Using LDA in SIESTA 5.4.2, we calculate the band gap of 11 crystals of space group C2 that contain tellurium one at a time until we find one that reaches 0.281 eV within 0.050 eV. Earlier calculations provide the volume per atom for each of the candidates, and we collect these values in the table that follows.

```
candidate      volume per atom (Å³)
ZnCd2Te3                       31.3
Te8S                           30.5
Ga2Au2TeS3                     22.2
Ga2Cu2TeS3                     19.9
NaIn2CuTe2Se2                  29.1
LiSbTe2                        27.5
Al2Cu2TeS3                     19.6
Li2Ga2TeS3                     21.3
In2CuAgTe2Se2                  28.1
Zn2Cd4TeS5                     23.6
Mg2Ag4SiGeTe8                  29.9
```

Since earlier results for crystals of space group C2 that contain tellurium mostly pair a larger volume per atom with a smaller band gap, we can use the volume per atom to steer the search among these candidates. Our first choice is Te8S, for which we obtain 0.155 eV. As the last result is too low, we pick Mg2Ag4SiGeTe8, whose volume per atom of 29.9 Å³ is smaller, and find 0.288 eV. This crystal thus meets the target of 0.281 eV within the tolerance, and the search is complete after two runs.